The question here is at which pressure the lattice parameter a of Ti3VSi2Ge2 (Pmmm) reaches 3.50 Å, within 0.01 Å. Calculations with r2SCAN in the unnamed code are used to answer it. Calculations are available only at the following settings: 0, 4, 8 and 12 GPa.

A first calculation at 8 GPa yields 3.52 Å. The value so far is too high. Since pressure usually shortens the lattice parameters, the next setting to try is 12 GPa, which gives 3.50 Å. This is close enough to 3.50 Å to end the search, which took two runs in total.